**The biaxial strain in the (0001) plane at which B (R-3m) reaches the wanted basal-plane lattice thermal conductivity at 300 K**

The basal-plane lattice thermal conductivity at 300 K of B (R-3m) should come to 103.2 W/(m K), within 1.0 W/(m K). I searched for the biaxial strain in the (0001) plane that does this, using PBEsol in VASP 6.6.1. We can only run it at -3, -2, -1 and 0 %.

The starting point was 0 %, which gave 88.8 W/(m K).

The first run used a setting at one end of the range, and its value was too low. So only settings on one side are left. Next I tried −1 %. It gives 96.2 W/(m K).

From the last two runs, a linear estimate gives roughly −1.9 %. So I ran −2 %, the nearest setting. That gave 103.4 W/(m K).

This lies within the tolerance of the target. The search took three runs.